**Finding the pressure that gives CoNi2PdSi8 (Cm) a chosen density**

This section finds the pressure at which the density of CoNi2PdSi8 (Cm) comes to 5.205 g/cm³, within 0.009 g/cm³, using calculations with PBEsol in VASP 6.6.1. Calculations are available only at 0, 1.5, 3 and 6 GPa.

The calculation at 3 GPa, the first in the series, gives 5.302 g/cm³.

The value found up to this point is too high. Pressure raises the density, so the search moves to 0 GPa, where the result is 5.207 g/cm³. That is close enough to the target of 5.205 g/cm³, and the search stops here.